To identify the biaxial strain in the (001) plane giving a density of states near the Fermi level of 0.897 states/eV per atom (tolerance 0.004 states/eV per atom) for RhRu5 (Pmm2), we performed PBE calculations in VASP at several settings. Runs are available at -1, 0, +1 and +2 % and at no other settings.

A calculation at 0 % gives a value of 0.921 states/eV per atom. The value is too high. A further run at -1 % was needed to determine the direction of the trend, and gives 0.896 states/eV per atom. With the target of 0.897 states/eV per atom now matched within the tolerance, the search ends after two runs. Interpolated between the calculated settings, the exact value 0.897 states/eV per atom lies at approximately -0.96 %.